Selection among crystals that contain magnesium by minimum direct gap

To identify which of 9 crystals that contain magnesium has a minimum direct gap of 7.60 eV within 0.10 eV, we compute the minimum direct gap of individual candidates sequentially with TASK in VASP 6.6.1. Structural relaxation preceded the present calculations and was carried out with HSE06.

The table below lists the previously known mean atomic mass of each candidate.

| candidate | structure | mean atomic mass (u) |
|---|---|---|
| Mg4Te3S | Cm | 64.0 |
| MgGeSe3 | R-3 | 66.8 |
| Mg5ZnO6 | P-6m2 | 23.6 |
| MgGeS3 | R-3 | 38.6 |
| MgZn3Se4 | Cm | 67.0 |
| MgSiO3 | Cmcm | 20.1 |
| MgZnSe2 | R3m | 61.9 |
| MgAlNO | Pmc2_1 | 20.3 |
| MgSe | wurtzite | 51.6 |

Earlier results for crystals that contain magnesium show that those with a higher mean atomic mass mostly have a smaller minimum direct gap. This tendency guides the choice of candidates.

The search starts with Mg5ZnO6, which gives 4.65 eV.

With the result too low, MgSiO3 is selected for its lower mean atomic mass (20.1 u). Its calculated value is 7.61 eV.

With this result, the desired crystal has been found after two runs in total.